For Ti2SnPb3O9 (Pmm2), the biaxial strain in the (010) plane is varied until the effective electron mass is 0.81 mₑ within 0.01 mₑ. Each run is a PBE calculation in VASP. The settings open to us are limited to 0, +1.2, +2.4 and +3.6 %.

First run at 0 % gives 0.79 mₑ.

First run at an end of the range: too low. Remaining settings all lie on one side, and +2.4 % is next, with 0.87 mₑ.

Target bracketed by 0 % and +2.4 %. Next run at +1.2 %, between them: 0.82 mₑ.

Close enough to 0.81 mₑ, and the search stops here.